Finding the strain along [010] under uniaxial stress that gives TaMnGe4 (C2/m) a target maximum atomic spin moment

The target is a maximum atomic spin moment of 1.37 μB (within 0.01 μB) for TaMnGe4 (C2/m). Calculations with PBEsol in VASP 6.6.1 locate the required strain along [010] under uniaxial stress. The accessible settings are limited to -1.2, 0, +1.2 and +2.4 %.

Initially, at +1.2 %, the value is 1.50 μB. This is too high, and one run does not indicate the direction, so a second run at 0 % follows. It gives 1.44 μB.

Following a straight line through the latest pair of runs points to roughly -1.4 %. The calculation at -1.2 % returns 1.37 μB. This lies within the tolerance of the target, so the search ends after three runs.